Which of 15 crystals that contain tin has a maximum zone-centre phonon frequency without LO shift of 1186 cm⁻¹, within 30 cm⁻¹? The maximum zone-centre phonon frequency without LO shift is calculated with LDA in the unnamed code, one candidate at a time.

Known mean nearest-neighbour distances of the candidates, from earlier calculations:

| candidate | mean nearest-neighbour distance (Å) |
|---|---|
| InCo4Sn2Sb (I4/mmm) | 2.4929 |
| SrCaSn2O6 (P4/mmm) | 2.1600 |
| SiGe2SnO8 (Cmm2) | 1.8345 |
| Si11Sn (R3) | 2.3508 |
| SiGe2SnO8 (C2/m) | 1.8285 |
| Sc2CoSn (P4/mmm) | 2.7474 |
| ZnSnSe2 (R3m) | 2.5246 |
| Li8SnO6 (P6_3cm) | 1.9086 |
| ZrSiGe4Sn2 (Pm) | 2.5124 |
| SnSiO4 (P-6m2) | 1.6741 |
| Zn8SiGe2Sn (I4/mmm) | 2.5006 |
| Ca2HfSnO6 (C2/m) | 2.0896 |
| SnO2 (P3_121) | 1.9420 |
| MgSnN2 (R3m) | 2.0292 |
| HfSnO4 (F-43m) | 1.9131 |

Guide: for crystals that contain tin, earlier results show a lower maximum zone-centre phonon frequency without LO shift mostly where the mean nearest-neighbour distance is larger.

Start with ZrSiGe4Sn2: 345 cm⁻¹. Too low. Next is SnSiO4, whose mean nearest-neighbour distance is smaller (1.6741 Å). Result: 1198 cm⁻¹. The result meets 1186 cm⁻¹ within the tolerance, and this crystal is the one looked for.